Searching crystals that contain selenium for a chosen band gap

Question: which of 10 crystals that contain selenium has a band gap of 1.7 eV, within 0.1 eV? We calculate the band gap one candidate at a time, using PBEsol in VASP. The table below shows the formation energy for each candidate. These values come from earlier calculations.

| candidate | formation energy (eV/atom) |
|---|---|
| CuAsSe2 (P-4m2) | 0.0045 |
| Zn5CdSe6 (P3m1) | -0.6299 |
| Hg2TeSe (P2) | -0.1297 |
| V3Sb2Se3 (P-62m) | -0.1896 |
| Bi2Se2O (P4/nmm) | -0.6814 |
| CsAuSe (Cmcm) | -0.7167 |
| CdCu2SiSe4 (Pmn2_1) | -0.3644 |
| Zn4SeS3 (Pmm2) | -0.7718 |
| In2CdSe3S (P1) | -0.5466 |
| Cr3PtTe3Se (P3m1) | -0.0154 |

Earlier results for crystals that contain selenium show a trend. Those with a higher formation energy mostly have a smaller band gap. We use this to guide the choice.

For In2CdSe3S, the first candidate, we get 1.0 eV.

This is too low. So we pick a crystal with a lower formation energy: CsAuSe, at -0.7167 eV/atom. It gives 1.6 eV.

The result is close enough to the target. So this crystal is the one we wanted.